### Screening crystals of space group P3m1 for a given band gap

The aim is to find, among 12 crystals of space group P3m1, one whose band gap equals 1.1 eV within 0.1 eV. Candidates are calculated one at a time with PBEsol+SOC, using VASP 6.6.1. The calculations start from structures previously relaxed with PBEsol.

The table below gives the known mean atomic mass for every candidate.

| candidate | mean atomic mass (u) |
|---|---|
| BaGaGeH | 70.17 |
| Si3SnC4 | 31.38 |
| Al3AsP2 | 36.30 |
| Si2Sn3C3 | 56.04 |
| Si3PbC4 | 42.44 |
| GeSnPbC | 102.64 |
| Mg3HgSeS3 | 56.08 |
| Cd3HgSeS3 | 89.12 |
| MnHgSeS | 91.64 |
| Si3GeC4 | 25.62 |
| GdInO3 | 64.01 |
| HfGeSnC | 95.46 |

Earlier results for crystals of space group P3m1 show that those with a higher mean atomic mass mostly have a smaller band gap. This guides the choice of candidates.

The first candidate is Cd3HgSeS3, with a calculated band gap of 0.3 eV. Being below the target, the result calls for a lower mean atomic mass. The next candidate, Mg3HgSeS3 at 56.08 u, gives 1.2 eV. This crystal meets the target, and no further candidates are examined.